## Finding the biaxial strain in the (001) plane that gives HfO2 (P2_1/c) the wanted minimum direct gap

The question here is at which biaxial strain in the (001) plane the minimum direct gap of HfO2 (P2_1/c) reaches 4.01 eV, within 0.01 eV. We answer it with PBEsol calculations in GPAW. The available settings are -2.4, -1.2, 0, +1.2 and +2.4 %, and no others can be run.

The first run, at +2.4 %, gives 3.97 eV. The first run already used the setting at one end of the range, and the result came out too low. That leaves only the settings on one side, so the next run uses 0 %, which gives 4.04 eV.

The last two runs, joined by a straight line, point to about +1.0 %. So we take +1.2 %, the closest available setting, which gives 4.01 eV. This is close enough to the target of 4.01 eV, which ends the search after three runs.